This entry searches 15 crystals that contain lanthanum for one with a formation energy of −1.07 eV/atom, within 0.10 eV/atom. Candidates are calculated one by one with SevenNet-0 in SevenNet. Earlier calculations give the volume per atom of each candidate:

| candidate | volume per atom (Å³) |
|---|---|
| La3Ti2AlO9 (P-3m1) | 11.9 |
| La3Y3TaNbO14 (P1) | 14.4 |
| LaNi2Si2 (I4/mmm) | 16.3 |
| LaMnAs (P4/nmm) | 20.9 |
| KLaHf2O6 (I-42m) | 13.8 |
| LaMnCrIr2As12 (P-1) | 18.6 |
| La2AlGaO6 (R-3) | 11.7 |
| LaCo2P2 (I4/mmm) | 16.0 |
| NaLaZr2O6 (Imm2) | 13.9 |
| La6ZnInC2 (P4/mmm) | 28.4 |
| La2ScInO6 (R3) | 14.3 |
| Ba2LaTaO6 (Pmm2) | 18.7 |
| La2GaInO6 (R-3) | 13.3 |
| LaYTi2O6 (Fm-3m) | 12.1 |
| La2LuAlO6 (P4/mmm) | 13.1 |

Earlier results for crystals that contain lanthanum show that a larger volume per atom mostly goes with a higher formation energy. This guides the choice. Run 1 is LaMnAs. Its formation energy comes out as −0.73 eV/atom. Above the target. A smaller volume per atom is needed, so LaMnCrIr2As12 comes next, with 18.6 Å³. Its result is −0.47 eV/atom. LaMnCrIr2As12 goes against the rule of thumb. Its result is further from the target. The volume per atom alone does not decide. The search continues. Since the result is above the target, we pick LaNi2Si2 with its smaller volume per atom of 16.3 Å³. That gives −0.81 eV/atom. The last two results, joined by a straight line, point to a volume per atom of about 14.5 Å³. La3Y3TaNbO14, at 14.4 Å³, is the closest left. It gives −3.38 eV/atom. A straight line through the last two results puts the target at a volume per atom of about 16.1 Å³. Of the candidates left, LaCo2P2 comes nearest, with 16.0 Å³. It gives −1.03 eV/atom. This crystal meets the target. Done.